At which shear strain between [11-20] and [1-100] does the band gap of GaAs (wurtzite) reach 0.88 eV, within 0.01 eV? We answer this with r2SCAN calculations in GPAW. The available runs cover 0, +2.25, +4.5 and +6.75 % and no other settings.

At 0 %, the first calculation yields 0.96 eV. Because the first run already sits at an extreme setting and its value is too high, the search can only move in one direction. The next run takes +2.25 % and yields 0.88 eV. This lies within the tolerance of the target, so the search ends here.